## Choosing the pressure that gives SiC (wurtzite) its target elastic constant C33

Find the pressure that brings the elastic constant C33 of SiC (wurtzite) to 556 GPa within 2 GPa. Calculations use PBEsol in VASP. Restrict the search to 0, 2, 4 and 6 GPa, since these are the only settings at which runs can be carried out.

We start at 4 GPa and obtain 568 GPa. Too high, but the direction cannot be judged from one point. A second run at 6 GPa gives 579 GPa. A straight line through the two latest results meets the target near 1.8 GPa, so the next run is at 2 GPa: 557 GPa. That lies within the tolerance, and the search is complete after three runs.